Matching a target Young's modulus within a set of crystals that contain germanium

The 9 candidates are crystals that contain germanium, and the aim is a Young's modulus of 124.3 GPa within 7.0 GPa. Calculations use LDA in SIESTA, one candidate per run. The candidates and their formation energy, taken from earlier calculations:

```
candidate              formation energy (eV/atom)
Ge3Pb (P-4m2)                               0.191
GeSnPb2 (P-4m2)                             0.244
TiNiGe (half-Heusler)                      −0.750
ScNbSiGeO8 (I-4m2)                         −2.981
Li2CdGe (Heusler)                          −0.330
Ge2SeS (R-3m)                              −0.348
GeSnO4 (Cmmm)                              −1.881
CdGeSe (P3m1)                              −0.076
Zn2GeSnAs4 (I-4)                           −0.077
```

The choice was guided by earlier results for crystals that contain germanium: where the formation energy is higher, the Young's modulus is mostly lower.

First candidate: Zn2GeSnAs4. Result: 90.0 GPa. Too low. Next comes TiNiGe, whose formation energy is lower (−0.750 eV/atom). Result: 232.4 GPa. The last two results, joined by a straight line, point to a formation energy of about −0.239 eV/atom. Nearest among those left is Li2CdGe (−0.330 eV/atom), which gives 73.2 GPa. A straight line through the last two points meets the target at a formation energy of about −0.465 eV/atom. Ge2SeS is taken as nearest, at −0.348 eV/atom, and gives 127.4 GPa. This crystal matches the target, so the search is stopped. Total: four runs.